**Strain along [11-20] under uniaxial stress required for a target band gap in Sr3P2O8 (R-3m)**

Which strain along [11-20] under uniaxial stress brings the band gap of Sr3P2O8 (R-3m) to 5.61 eV, within 0.01 eV? WC calculations in SIESTA 5.4.2 are made at several settings to find out. The available settings are limited to -1, 0, +1 and +2 %.

The first run, at 0 %, gives 5.64 eV. The value is above the target. To find the direction, a second run is made at -1 %, giving 5.67 eV. A straight line through the last two runs reaches the target at about +1.0 %. The nearest available setting, +1 %, gives 5.61 eV. This meets the target of 5.61 eV within the tolerance, and the search stops after three runs.